The question is at which strain along [100] under uniaxial stress the mean nearest-neighbour distance of Tl2ICl (Amm2) reaches 3.075 Å, within 0.001 Å. I answer it with PBEsol calculations in the unnamed code. Runs are available only at -4.5, -3, -1.5 and 0 %.

My first setting was 0 %, which gives 3.084 Å. Status: the value is too high. From physics, stretching a crystal usually moves its atoms apart. I therefore ran −3 % next, which returned 3.076 Å. The result is within tolerance of the target, so no further runs are needed. Total: two runs.